Finding a target maximum zone-centre phonon frequency without LO shift among crystals of space group P3m1

Which of 15 crystals of space group P3m1 has a maximum zone-centre phonon frequency without LO shift of 407 cm⁻¹, within 20 cm⁻¹? The maximum zone-centre phonon frequency without LO shift is calculated with PET-MAD-S 1.6 in UPET 0.3.1, one candidate at a time.

Known values of mean atomic mass for the candidates are as follows.

| candidate | mean atomic mass (u) |
|---|---|
| ZnBe3Hg2Te6 | 104.93 |
| Zn5PbTe5S | 100.35 |
| Si3Sn4Pb9 | 151.49 |
| TiNbCN | 41.70 |
| TiNbSi | 56.29 |
| TiNbC | 50.93 |
| Zn4Te2SeS | 78.47 |
| AgPdSnSb | 113.69 |
| Ga2InAsP2 | 65.19 |
| Ga8Sb3As2P3 | 72.86 |
| MgCu3Se2S2 | 54.63 |
| Ti2MoCN2 | 38.62 |
| Ga2SbAs | 84.03 |
| MgCdS2 | 50.21 |
| B3P2N | 18.06 |

Among crystals of space group P3m1, earlier results show that a higher mean atomic mass mostly goes with a lower maximum zone-centre phonon frequency without LO shift, and the choice follows this. Starting with B3P2N gives 1018 cm⁻¹. Above target, so the search moves to a higher mean atomic mass: AgPdSnSb at 113.69 u gives 189 cm⁻¹. Drawing a straight line through the last two points suggests a mean atomic mass of roughly 88.54 u, so Ga2SbAs (84.03 u) is next. It gives 253 cm⁻¹. Too low. Turning to a lower mean atomic mass, the next candidate is TiNbSi (56.29 u), which gives 405 cm⁻¹. This crystal is the one sought, matching 407 cm⁻¹. The search ends after four runs.